I ask at which biaxial strain in the (001) plane the density of YGa5Co (P4/mmm) reaches 6.46 g/cm³, within 0.02 g/cm³, and answer this with PBE calculations in VASP 6.6.1. The settings available to me were 0, +1.5, +3 and +4.5 %, and I have no results in between.

At 0 %, the first calculation yields 6.75 g/cm³.
At this point my result was too high. It is known that stretching a crystal usually lowers its density, so the next setting I chose was +3 %, and it yielded 6.47 g/cm³.
This is close enough to 6.46 g/cm³ to meet the tolerance, and I stopped there.